The aim was a density of 7.599 g/cm³ for YRu2P2 (I4/mmm), within 0.009 g/cm³, by adjusting the strain along [001] under uniaxial stress. All runs were r2SCAN+SOC calculations in the unnamed code. The set-up only allows runs at -2, -1, 0, +1 and +2 %, so I can't check any intermediate values.

Starting at 0 %, I obtained 7.535 g/cm³. So far the value had come out too low. As stretching a crystal usually lowers its density, the sensible next step was -2 %, and that run gave 7.626 g/cm³. A straight line through the last two runs reaches the target at about -1.4 %. The nearest available setting is -1 %, which gave 7.581 g/cm³. None of the available settings gets within the tolerance. The target of 7.599 g/cm³ sits between the results for -2 % and -1 %, adjacent settings, and the better of them is -1 % with 7.581 g/cm³. A linear interpolation suggests the target would be reached at about -1.4 %.